Using PBE+D3(BJ) in VASP 6.6.1, we vary the number of layers for SnO (Pmn2_1) until its ionisation energy comes to 5.4 eV, within 0.1 eV. We can run the calculations at 1, 2, 3 and 4 layers, and at no other settings.

At 2 layers, the first result is 5.1 eV. The value is below the target. Since one run gives no direction, we try 4 layers next, which gives 4.9 eV. This step went in the wrong direction, so the next run is at 1 layer, on the other side. The result is 5.4 eV. The result lies within the tolerance, and the search is done after three runs.